Which of 11 crystals of space group I4/mmm that contain tungsten has a Drude plasma energy of 2.13 eV, within 0.20 eV? Candidates are calculated one at a time with PBEsol using the unnamed plane-wave code.

The following values of the Fermi velocity were calculated earlier. There is one per candidate.

```
candidate  mean Fermi velocity (×10⁵ m/s)
Nb2W                                 5.45
W2Mo                                 7.43
AgW2                                 5.80
TiW2                                 4.47
WGe2                                 4.67
VW2                                  7.15
Pd2W                                 1.89
Pt3W                                 4.22
TaW2                                 8.33
Ta2W                                 5.42
V2W                                  4.31
```

Candidates are chosen with one trend in mind. In earlier results for crystals of space group I4/mmm that contain tungsten, those with a higher Fermi velocity mostly show a higher Drude plasma energy.

1. The first crystal tried is TaW2, with a Drude plasma energy of 6.92 eV.
2. The result is above the target. The next candidate should have a lower Fermi velocity. That is Pt3W, at 4.22 ×10⁵ m/s, which gives 5.10 eV.
3. This is too high. So a crystal with a lower Fermi velocity is next: Pd2W, with 1.89 ×10⁵ m/s. It gives 2.00 eV.

This matches the target of 2.13 eV within the tolerance. The search ends with this crystal.